## Going through crystals of space group I4mm to match a maximum zone-centre phonon frequency without LO shift

We're looking through 11 crystals of space group I4mm for a maximum zone-centre phonon frequency without LO shift of 307.95 cm⁻¹, with a tolerance of 20.00 cm⁻¹. The maximum zone-centre phonon frequency without LO shift of each candidate is calculated with SevenNet-0 in SevenNet 0.13.0 as we go.

From earlier calculations we already know the mean nearest-neighbour distance of each candidate:

| candidate | mean nearest-neighbour distance (Å) |
|---|---|
| GaInBN3 | 1.843 |
| SrLaInO4 | 2.190 |
| SnPbTeO2 | 2.472 |
| NaYZn6P5 | 2.544 |
| LaMgAlO4 | 1.903 |
| Ba3SrZr2Hf2O12 | 2.267 |
| Sr3ZrOsO7 | 2.173 |
| GdMn2AlAs | 2.547 |
| SnPbSeO2 | 2.418 |
| YScInN3 | 2.296 |
| SnPbSO2 | 2.386 |

Going by earlier results for crystals of space group I4mm, those whose mean nearest-neighbour distance is larger mostly have a maximum zone-centre phonon frequency without LO shift that is lower. That steers the next pick.

1. First up is SnPbSeO2, at 480.72 cm⁻¹.
2. That is too high, so a crystal with a larger mean nearest-neighbour distance comes next: NaYZn6P5, with a mean nearest-neighbour distance of 2.544 Å. It gives 314.76 cm⁻¹.

So this is the crystal we were looking for.